The question is which pressure brings the band gap of Al2GaBN4 (Pmm2) to 1.807 eV, within 0.006 eV. Calculations with rev-vdW-DF2 in Quantum ESPRESSO answer it. Runs are possible only at 0, 2, 4 and 8 GPa.

First setting: 0 GPa. Result: 1.933 eV. The first setting lay at the edge of the range. The resulting value was too high. The search could only continue in one direction. It continued with 2 GPa. The value there is 1.869 eV. A straight line through the last two results points to roughly 3.9 GPa. The next run uses 4 GPa, the nearest setting. It yields 1.834 eV. The direction was right, the step too short. So the search continues to 8 GPa. The result is 1.811 eV. This meets the target of 1.807 eV within the tolerance. The search stops after four runs.

Run log, in order of execution:

```
pressure (GPa)	band gap (eV)
0	1.933
2	1.869
4	1.834
8	1.811
```